# Adjusting the share of Ge replaced by Sn to reach a target lattice parameter c in Ge (diamond)

The task was to determine the share of Ge replaced by Sn that brings the lattice parameter c of Ge (diamond) to 6.358 Å within 0.040 Å. I used r2SCAN in the unnamed plane-wave code for this. Runs are possible only at the following settings: 0, 25, 50, 75 and 100 %.

The calculation at 25 %, the first of the series, gave 5.928 Å. The result is too low, but a single run cannot indicate the direction. A second run at 75 % gave 6.370 Å. With this result the target is met within the tolerance, after two runs. An interpolation between the runs puts the setting for exactly 6.358 Å at about 73.6 %.